At which strain along [001] under uniaxial stress does the isotopically pure lattice thermal conductivity at 300 K of BaF2 (fluorite) come to 5.71 W/(m K), within 0.09 W/(m K)? We find out with PBEsol in GPAW 26.7.0. Only a fixed set of settings is available: -2.4, -1.2, 0, +1.2 and +2.4 %.

The first run, at 0 %, gives 6.72 W/(m K). The value is too high. One run does not show which way to go, so we try -1.2 %. It gives 7.15 W/(m K).

The linear estimate from the last two runs is about +2.8 %. The nearest setting we can use is +2.4 %. The result is 5.77 W/(m K). This is close enough. We end the search here.